This section describes a search among 9 crystals that contain oxygen for a density of 5.9 g/cm³ (tolerance 0.2 g/cm³). Candidates were calculated sequentially with PW91 in VASP 6.6.1.

The candidates and their known mean atomic mass are as follows.

| candidate | structure | mean atomic mass (u) |
|---|---|---|
| ZrTiPb2O6 | Amm2 | 64.9 |
| PbZrO3 | Amm2 | 69.3 |
| LaYO3 | P3m1 | 55.2 |
| WO3 | P4/nmm | 58.0 |
| SrAl2B2O7 | R32 | 22.9 |
| ZrHfSiO6 | P3m1 | 43.8 |
| Ca2ScNbO6 | P4/mmm | 31.4 |
| MgTiO3 | R-3 | 24.0 |
| ZrSiO4 | Cmmm | 30.6 |

For crystals that contain oxygen, earlier calculations indicate that the density is mostly higher where the mean atomic mass is higher. This relation informed the order in which candidates were examined.

For PbZrO3, taken first, the result is 7.7 g/cm³.

Since the result is too high, a candidate with a lower mean atomic mass was selected, namely LaYO3 (55.2 u), which gives 6.0 g/cm³.

This crystal meets the requirement, and no further candidates were examined.